**Selecting from crystals that contain indium by minimum direct gap**

Among 15 crystals that contain indium, the search is for one with a minimum direct gap of 2.124 eV within 0.060 eV, using LDA calculations in CP2K, one candidate at a time. Structures used here come from an earlier relaxation with PBEsol.

Already known for all candidates, the mean atomic mass is listed below.

```
candidate	structure	mean atomic mass (u)
GaInO3	R3c	46.51
Sc6AlInN8	P-42m	32.72
In2CdS4	spinel	67.18
Ga3InAsP3	Cm	61.48
NaInTe2	I4/mcm	98.25
AlIn2P3	Cm	58.26
Al2GaInN4	P4/mmm	36.82
Al2InAs3	C222	65.59
Ga3InO6	Cm	42.00
Sc4InN5	Immm	36.47
Al5InN6	C2/m	27.81
AlGaInN3	C2/m	42.26
MgTiIn2N4	P-6m2	44.73
ScAlIn2N4	R3m	44.70
In4TeSeS2	Pm	91.25
```

Guiding the choice is a trend seen in earlier results for crystals that contain indium, where a higher mean atomic mass mostly goes with a smaller minimum direct gap. Starting with In4TeSeS2, the calculation gives 1.040 eV. Too low. Next comes Ga3InAsP3, whose mean atomic mass is lower, at 61.48 u, and its result is 0.765 eV. Against the rule of thumb, Ga3InAsP3 takes the result further from the target. The mean atomic mass alone does not decide, and the search goes on. With the result too low, Al5InN6 is chosen for its lower mean atomic mass of 27.81 u. It yields 3.225 eV. The last two results, joined by a straight line, point to a mean atomic mass near 42.88 u. Next is AlGaInN3, whose mean atomic mass of 42.26 u is closest, and it gives 1.305 eV. According to a straight line through the last two points, a mean atomic mass of about 36.10 u should meet the target. The closest remaining choice, Sc4InN5 at 36.47 u, gives 0.692 eV. Moving away from the target, the result for Sc4InN5 goes against the rule of thumb, and the mean atomic mass is evidently not all that counts. The search goes on. Since the result is below the target, the next candidate has a lower mean atomic mass. The choice is Sc6AlInN8 (32.72 u), which gives 2.139 eV. That value lies close enough to 2.124 eV, and this crystal ends the search after six runs.